## Which of the crystals that contain indium has the required formation energy

This search goes through 13 crystals that contain indium one at a time, calculating the formation energy with MACE-MPA-0 in MACE, until one reaches -1.66 eV/atom within 0.07 eV/atom. Earlier calculations give the mean nearest-neighbour distance of each candidate:

<table>
<tr><th>candidate</th><th>structure</th><th>mean nearest-neighbour distance (Å)</th></tr>
<tr><td>Al4In2As5P</td><td>Cm</td><td>2.481</td></tr>
<tr><td>In3Ni4Ag3</td><td>P2/m</td><td>2.613</td></tr>
<tr><td>TiAlIn2SbAs3</td><td>Cm</td><td>2.576</td></tr>
<tr><td>MgIn4P4O</td><td>P-43m</td><td>2.357</td></tr>
<tr><td>In3Ni3Sn2</td><td>Pmm2</td><td>2.551</td></tr>
<tr><td>LuAlGaInO6</td><td>Cm</td><td>1.939</td></tr>
<tr><td>Zn3Al6In</td><td>P1</td><td>2.713</td></tr>
<tr><td>Sc2GaInSe6</td><td>R3</td><td>2.628</td></tr>
<tr><td>In4CdAs4S</td><td>R3m</td><td>2.638</td></tr>
<tr><td>Li7InO4</td><td>C2/m</td><td>1.891</td></tr>
<tr><td>GaInCdO4</td><td>R3m</td><td>2.069</td></tr>
<tr><td>Ti2InN3</td><td>P-3m1</td><td>2.182</td></tr>
<tr><td>AlIn4P5</td><td>R3m</td><td>2.520</td></tr>
</table>

For crystals that contain indium, earlier results show that a larger mean nearest-neighbour distance mostly goes with a higher formation energy. The choice of candidate follows this. We began with In3Ni4Ag3, which gives 0.05 eV/atom. The value is too high, so the next candidate, GaInCdO4, has a smaller mean nearest-neighbour distance (2.069 Å). It yields -1.66 eV/atom. This is the crystal sought, so the search ends here.